**Target elastic constant C12 in crystals that contain rubidium**

The target is an elastic constant C12 of 14 GPa, within 3 GPa. The candidates are 10 crystals that contain rubidium. They are calculated one after the other with PET-OMat-S in UPET. For each candidate, the mean nearest-neighbour distance is known from earlier calculations. The table shows these values.

\begin{tabular}{lrr}
\hline
candidate & structure & mean nearest-neighbour distance (Å) \\
\hline
CsRbSnBr6 & F-43m & 2.9409 \\
RbCd6Au4 & P-6m2 & 2.9240 \\
CsRbCa2Cl6 & P4/mmm & 2.9439 \\
RbRe2O6 & Fd-3m & 2.0791 \\
RbAlCuN2 & P-4m2 & 2.1885 \\
CsRbSnI6 & F-43m & 3.2036 \\
RbYMo2O6 & P4/mmm & 2.1670 \\
RbCrCuN2 & P-4m2 & 2.1794 \\
Rb2CdSnI6 & P4/m & 3.2116 \\
Rb2HfCdS4 & P-6m2 & 2.6492 \\
\hline
\end{tabular}

Earlier results for crystals that contain rubidium show that a larger mean nearest-neighbour distance mostly goes with a lower elastic constant C12. This guides the choice among these candidates.

RbAlCuN2 is calculated first and gives 29 GPa. Above target. We move to a larger mean nearest-neighbour distance and calculate Rb2HfCdS4, at 2.6492 Å. This gives 42 GPa. With Rb2HfCdS4, the value went the wrong way. The mean nearest-neighbour distance alone does not decide the outcome. We go on. Since the result is too high, the next choice is RbCd6Au4, with a larger mean nearest-neighbour distance of 2.9240 Å. The calculation gives 45 GPa. The result for RbCd6Au4 moved away from the target, against the rule of thumb. So the mean nearest-neighbour distance is not all that counts. The search continues. Since the result is too high, the next choice is Rb2CdSnI6, with a larger mean nearest-neighbour distance of 3.2116 Å. The calculation gives 15 GPa. Its result lies within the tolerance of the target value, 14 GPa. This crystal is the one sought.